This section records a search for the biaxial strain in the (100) plane that brings the in-plane stress of WMoSe2S2 (Cm) to 1.06 GPa, with a tolerance of 0.20 GPa. All runs use GFN1-xTB in tblite. Calculations are available only at the following settings: -1, -0.5, +0.5 and +1 %.

At -1 %, the first run yields -1.99 GPa. Because more stretching needs more tensile stress, a value that is too low points the search towards -0.5 %, where the result is -0.98 GPa. Drawing a straight line through the last two results gives about +0.51 % for the target. The run is made at +0.5 %, the nearest available setting, and yields 0.96 GPa. This is within the tolerance, and the search ends after three runs.